## Searching crystals of space group I4/mmm that contain fluorine for a crystal of given band gap

Out of 13 crystals of space group I4/mmm that contain fluorine, which has a band gap of 4.659 eV, within 0.300 eV? I computed candidates one after another with PBE in VASP 6.6.1. The structures were relaxed with PBEsol beforehand.

Candidates and their known mean atomic mass:

\begin{tabular}{lr}
\hline
candidate & mean atomic mass (u) \\
\hline
Cs2CuF4 & 58 \\
Ba2Ni2S2OF2 & 57 \\
Cs2PdF4 & 64 \\
Mg2CdPbF8 & 43 \\
Ba2Fe2S2OF2 & 56 \\
Rb2ZnF4 & 45 \\
Cs2HgF4 & 77 \\
Rb2MnF4 & 43 \\
Rb2MgF4 & 39 \\
Rb2AgPdF6 & 50 \\
Ba2Co2S2OF2 & 57 \\
K2Na3F5 & 24 \\
Cs2CaF4 & 55 \\
\hline
\end{tabular}

The choice uses a trend from earlier results for crystals of space group I4/mmm that contain fluorine: where the mean atomic mass is higher, the band gap is mostly smaller. The first candidate is Cs2CuF4, with a band gap of 0.000 eV. As the value fell short of the target, Rb2MgF4, whose mean atomic mass is lower at 39 u, was calculated next and gave 6.559 eV. Linear estimate: the target sits at a mean atomic mass near 45 u. Of the remaining candidates, Rb2ZnF4 (45 u) is closest, giving 4.452 eV. It matches 4.659 eV, which ends the search after three runs.